The question is which of 12 crystals that contain molybdenum has an elastic constant C33 of 351 GPa, within 20 GPa. The elastic constant C33 was calculated for one candidate at a time, with PBEsol in the unnamed plane-wave code.

From earlier calculations, the formation energy is already available for all candidates:

```
candidate  structure  formation energy (eV/atom)
Mo2Si3Ge        P4mm                       −0.50
MoB2          P6/mmm                       −0.34
Ta2VMoC2        P3m1                       −0.50
TiMoSi          P3m1                       −0.10
TaMo2C2N       P-3m1                       −0.30
VMoC2           R-3m                       −0.24
NbMo2          P-3m1                       −0.09
Nb2Co3Mo        R-3m                       −0.13
V3MoN4         P-6m2                       −1.19
NbPt2Mo5       P-4m2                       −0.18
NbMo2CN2        P3m1                       −0.64
Nb4MoC2N3      P-6m2                       −0.91
```

Among crystals that contain molybdenum, a higher formation energy has generally gone together with a lower elastic constant C33 in earlier results. The selection here is guided accordingly.

The first candidate is Nb2Co3Mo, with a calculated elastic constant C33 of 432 GPa. The value is too high. Moving to a higher formation energy, the next candidate was NbMo2, with −0.09 eV/atom, and it gave 340 GPa. With this result, the crystal sought has been found, after two runs.